Here the strain along [110] under uniaxial stress is varied until the calculated band gap of SrLiGaP2 (I-4m2) lies within 0.01 eV of 1.31 eV. All runs use HSE06@PBE in GPAW 26.7.0. Structural relaxation was carried out earlier with PBEsol, and the relaxed structures served as input for these calculations. The available settings are -2, -1, 0, +1 and +2 %, and runs at any other setting are not possible.

At -2 %, the starting point, the result is 1.45 eV. With the starting setting at the edge of what is available and its result above the target, the search can only proceed in one direction. It moves to 0 %, where the calculation returns 1.36 eV. A linear estimate based on the last two runs gives about +1.1 %, and the run at the nearest available setting, +1 %, results in 1.31 eV. This result lies within the tolerance around the target of 1.31 eV, so the search stops here after three runs.